Using UPET with PET-OMAD-S, the mean nearest-neighbour distance is calculated for one candidate at a time, to find which of 9 crystals of four elements has a value of 3.11 Å, within 0.02 Å. The following table gives the mean atomic mass of all candidates, which is known beforehand.

\begin{tabular}{lr}
\hline
candidate & mean atomic mass (u) \\
\hline
Zn2Cd4Se3S3 (Pm) & 76.12 \\
La2Ru6Si3Ge (P-6m2) & 86.76 \\
Cs2YAsSe (P-6m2) & 101.72 \\
NaTlSb2Se4 (C2/m) & 98.35 \\
Y2Al2SiGe (C2/m) & 55.42 \\
NbSi3Ge2C2 (Cmm2) & 43.31 \\
AlGaAsP (Pm) & 50.65 \\
AlGaIn4As6 (P3m1) & 83.79 \\
MgZn2Te2Se (Imm2) & 81.54 \\
\hline
\end{tabular}

Earlier results for crystals of four elements show that those with a higher mean atomic mass mostly also have a larger mean nearest-neighbour distance. This was used to guide the choice of candidates.

The search starts with Zn2Cd4Se3S3, which gives 2.46 Å.

This is too low, so the next candidate has a higher mean atomic mass: Cs2YAsSe, with 101.72 u. It gives 3.12 Å.

Since this lies within the tolerance, this crystal is the one being searched for.